Problem: find the biaxial strain in the (111) plane for which the mean nearest-neighbour distance of LiHgP (half-Heusler) is 2.621 Å, within 0.001 Å. Method: calculations with PBE+D3(BJ), carried out in CP2K. Runs are possible at 0, +1, +2 and +3 % and at no other setting.

The search begins with a run at 0 %, which gives 2.629 Å. Next comes +2 %, which gives 2.616 Å. It is chosen because the first run, made at the extreme setting, gave a value that was too high, so only settings on the opposite side are left to try. From a straight line through the two latest points, the target should be near +1.2 %. At +1 %, the nearest possible setting, we get 2.621 Å. That result is close enough to 2.621 Å, and the search stops after three runs.